Searching crystals that contain bismuth for a target minimum direct gap

The search asks which of 11 crystals that contain bismuth has a minimum direct gap of 2.464 eV, within 0.090 eV. The minimum direct gap is calculated with r2SCAN in VASP, one candidate at a time. The calculations start from crystal structures that had previously been relaxed with PBE+D3(BJ). Each candidate's mean atomic mass was already known, and these values are collected below.

```
candidate	structure	mean atomic mass (u)
BiSbS3	R3m	85
BiSbTe2S	R3m	124
LaBiS2O	P4/nmm	86
Nb2PbBi2O9	I4/mmm	68
SnBi2Sb2Te7	P-3m1	139
BiSbSe3	R3m	114
BiSbS3	C2/m	85
Bi2Te3	R-3m	160
Bi2Se3	R-3m	131
PbBi4Te7	P-3m1	161
TiHgBi2O6	P4mm	76
```

The choice of candidates followed a trend seen in earlier results for crystals that contain bismuth, where a higher mean atomic mass mostly comes with a smaller minimum direct gap.

For BiSbTe2S, the first crystal tried, the result is 0.278 eV.

Being below the target, this calls for a lower mean atomic mass. The next candidate is therefore Nb2PbBi2O9, whose mean atomic mass of 68 u leads to 2.525 eV.

With this the search ended, since this crystal meets the target of 2.464 eV, after two runs in total.